Finding a crystal with a wanted maximum zone-centre phonon frequency without LO shift among crystals of space group C2/m

The aim is to find, among 10 crystals of space group C2/m, a crystal whose maximum zone-centre phonon frequency without LO shift is 588.7 cm⁻¹ within 30.0 cm⁻¹. Each candidate is calculated in turn with PET-OMat-S in UPET.

Earlier calculations give the volume per atom of each candidate, as listed below.

```
candidate  volume per atom (Å³)
Ag3Mo5                    16.41
FeCo2Ni                   11.06
V2Co3Cu3                  11.53
NaLiNi2O4                  9.48
Li2IrO3                   13.23
ScAlSb2O6                 12.87
Hf2W2N5                   11.52
TaCo5                     11.78
Au3Pd2                    16.82
Ge4Sn3Se7                 24.95
```

Within crystals of space group C2/m, volume per atom and maximum zone-centre phonon frequency without LO shift mostly move in opposite directions in earlier results, with a larger volume per atom giving a lower maximum zone-centre phonon frequency without LO shift. This guides which candidate comes next. The search starts with TaCo5, which gives 241.5 cm⁻¹. Since the value is too low, NaLiNi2O4 follows, with its smaller volume per atom of 9.48 Å³. The result is 592.0 cm⁻¹. NaLiNi2O4 meets the target with 592.0 cm⁻¹, after two runs.